### A wanted linear thermal expansion coefficient at 300 K among crystals of space group I-4m2 that contain selenium

Among 8 crystals of space group I-4m2 that contain selenium, we seek one whose linear thermal expansion coefficient at 300 K is 5.9 ×10⁻⁶/K, to within 0.1 ×10⁻⁶/K. Runs in VASP with PBEsol give the linear thermal expansion coefficient at 300 K candidate by candidate.

From earlier calculations, the candidates have the following formation energies:

| candidate | formation energy (eV/atom) |
|---|---|
| Cd2HgSe3 | -0.436 |
| BeCd2Se3 | -0.572 |
| Zn2CdSe3 | -0.618 |
| Zn2CdSe2S | -0.651 |
| Zn2BeSe3 | -0.687 |
| Zn2HgSe2S | -0.526 |
| MgZn2Se2S | -0.873 |
| MgZn2Se3 | -0.837 |

Among crystals of space group I-4m2 that contain selenium, earlier results show that a higher formation energy mostly goes with a smaller linear thermal expansion coefficient at 300 K. This guides the choice. The first candidate is MgZn2Se3, with a linear thermal expansion coefficient at 300 K of 6.3 ×10⁻⁶/K. The value is too high. Next comes Zn2BeSe3, with a higher formation energy of -0.687 eV/atom, and it gives 7.3 ×10⁻⁶/K. Against the rule of thumb, Zn2BeSe3 lands further from the target. The formation energy is clearly not the only factor. Since the value is too high, we choose Cd2HgSe3, whose formation energy is higher at -0.436 eV/atom. Its result is 3.8 ×10⁻⁶/K. The last two results, joined by a straight line, call for a formation energy near -0.587 eV/atom. Among the candidates left, BeCd2Se3 at -0.572 eV/atom comes nearest and gives 5.9 ×10⁻⁶/K. That is within the tolerance, so this crystal is the one sought. The search stops here.